This problem asks for the share of S replaced by Se that brings the density of Na2S3 (Cmc2_1) to 3.49 g/cm³, within 0.08 g/cm³. Each run is an r2SCAN calculation in VASP 6.6.1. Calculations can be carried out only at the following settings: 0, 16.7, 66.7, 83.3 and 100 %.

At 16.7 %, the first calculation yields 2.55 g/cm³. This is below the target. To learn which way to go, a second run is made at 0 %, which gives 2.23 g/cm³.

The straight line through the two most recent results meets the target at roughly 66 %. At 66.7 %, the nearest setting available, the result is 3.28 g/cm³. Taking the last two runs and assuming a straight line, the target is expected near 80 %. The nearest possible setting is 83.3 %, and it gives 3.54 g/cm³. This result is acceptable within the tolerance, which ends the search.

The following table records each of the runs described above, in the order in which they were made.

| share replaced (%) | density (g/cm³) |
|---|---|
| 16.7 | 2.55 |
| 0 | 2.23 |
| 66.7 | 3.28 |
| 83.3 | 3.54 |